Using PBEsol in VASP 6.6.1, we look for the biaxial strain in the (001) plane at which TiAl6Mo (P4/mmm) reaches a mean nearest-neighbour distance of 2.6126 Å, allowing a deviation of 0.0050 Å. It is worth keeping in mind that the runs are limited to a fixed set of settings, namely -3.6, -2.4, -1.2 and 0 %.

At -3.6 %, the starting point, the result is 2.5810 Å. Our current result is too low. We know from physics that stretching a crystal usually moves its atoms apart. This points to -1.2 % as the next setting, and the calculation gives 2.6452 Å. From a straight line through the two latest points, the target should lie near -2.4 %. The closest setting available, -2.4 %, yields 2.6131 Å. The result therefore meets the target of 2.6126 Å within the tolerance, and we end the search.